Worked exercise: finding the strain along [11-20] under uniaxial stress that gives SiS2 (CdI2 type) a chosen volume per atom

Our target is a volume per atom of 18.697 Å³ for SiS2 (CdI2 type), with a tolerance of 0.010 Å³. The quantity to vary is the strain along [11-20] under uniaxial stress. Calculations are done with rVV10 in VASP 6.6.1. Only the settings -1, -0.5, 0, +0.5 and +1 % are available for the calculations.

Start with a run at +1 %. This gives 18.722 Å³. We have a value that is too high. It is known that stretching a crystal usually gives it more volume. That points the search toward 0 %. With 0 % we obtain 18.616 Å³.

The results at 0 % and +1 % bracket the target. The next run is at +0.5 %, between the two. This gives 18.670 Å³. No available setting meets the tolerance. The target 18.697 Å³ falls between the results for +0.5 % and +1 %, which are neighbours. We report +1 % as the closest, giving 18.722 Å³. Linear interpolation puts the target near +0.76 %.